Finding the share of Si replaced by Ge that gives SnSiO4 (P2) a chosen mean nearest-neighbour distance

At which share of Si replaced by Ge does the mean nearest-neighbour distance of SnSiO4 (P2) reach 1.822 Å, to within 0.005 Å? We answer this with MACE-MPA-0 calculations in MACE. Keep in mind that runs can be done only at 0, 33.3, 66.7 and 100 %.

Starting at 0 %, we get 1.725 Å. Since the first run already used a setting at the edge of the range and gave too low a value, only one direction is left. The run with 66.7 % gives 1.785 Å. The last step went the right way but not far enough, so we go further, to 100 %. It gives 1.822 Å. This is within the tolerance, so the search ends here.